Which of 11 crystals that contain niobium has a formation energy of -0.68 eV/atom, within 0.10 eV/atom? The formation energy is calculated with SevenNet-l3i5 in SevenNet, one candidate at a time.

The table lists the mean nearest-neighbour distance of each candidate, as obtained in earlier calculations.

| candidate | mean nearest-neighbour distance (Å) |
|---|---|
| TaNbO5 (Amm2) | 1.9531 |
| Ta3Nb3HgSn (R3) | 2.7210 |
| NbGaPb2O6 (P4/mmm) | 2.1433 |
| TiNbAl5Co (P4/mmm) | 2.7149 |
| TaNbP2 (Pmmn) | 2.4777 |
| Sr3TiNb2O9 (P-3m1) | 2.1776 |
| NbMoSe4 (Cmmm) | 2.5552 |
| NbWMo (P3m1) | 2.7749 |
| TaNbW5Mo (R3m) | 2.7396 |
| Ba2LaNbO6 (P4/mmm) | 2.3007 |
| LuNbSi2O8 (I-4m2) | 1.7252 |

For crystals that contain niobium, earlier results link a larger mean nearest-neighbour distance mostly to a higher formation energy. The search uses this to choose candidates. The search starts with NbMoSe4, whose formation energy comes out as -0.40 eV/atom. Too high, hence a smaller mean nearest-neighbour distance. TaNbP2, at 2.4777 Å, gives -0.69 eV/atom. The result is within the tolerance, and this crystal is the one sought.